## Selecting from films with (11-20) faces by surface energy

Among 9 films with (11-20) faces, one with a surface energy of 2.26 J/m² is sought. The tolerance is 0.08 J/m². Candidates are calculated one after another with r2SCAN in VASP 6.6.1. Previous calculations provide the mean nearest-neighbour distance of all candidates. The table below lists them.

| candidate | crystal structure | film | mean nearest-neighbour distance (Å) |
|---|---|---|---|
| NbP(11-20) | WC type | 9.9 Å | 2.497 |
| KYS2(11-20) | R-3m | 4.1 Å | 2.736 |
| CdPbTeS(11-20) | R3m | 6.3 Å | 2.681 |
| BaSrO2(11-20) | P-6m2 | 7.3 Å | 2.444 |
| SrBi2O6(11-20) | P-31m | 11.2 Å | 2.119 |
| ScBC(11-20) | P6_3/mmc | 7.3 Å | 1.903 |
| Cd2HgTeS2(11-20) | P3m1 | 6.4 Å | 2.558 |
| VGe2B(11-20) | P3m1 | 7.2 Å | 2.112 |
| MgSiN2(11-20) | R-3m | 8.5 Å | 1.839 |

Among films with (11-20) faces, a larger mean nearest-neighbour distance mostly goes with a lower surface energy. The search uses this to pick candidates.

1. The first run is for Cd2HgTeS2(11-20). It gives 0.29 J/m².
2. This is below the target. The next crystal is MgSiN2(11-20), whose mean nearest-neighbour distance of 1.839 Å is smaller. It gives 2.20 J/m².

The target of 2.26 J/m² is reached within the tolerance. This crystal is the answer, found after two runs.